Finding the share of Ti replaced by Zr that gives TiNiGe (half-Heusler) the volume per atom I want

The aim is to locate the share of Ti replaced by Zr for which the volume per atom of TiNiGe (half-Heusler) comes to 16.61 Å³ within 0.10 Å³, using HSE06 in the unnamed plane-wave code. The calculations can only be done at 0, 25, 50, 75 and 100 %, not at values in between.

A first calculation at 75 % comes out at 16.16 Å³.

The value is below the target. With only one run there is no way to know which direction helps, so a second calculation at 25 % follows and yields 15.18 Å³.

A straight line through the last two runs reaches the target at about 98 %. The nearest available setting is 100 %, which gives 16.62 Å³.

That falls within the tolerance, so no further runs are needed.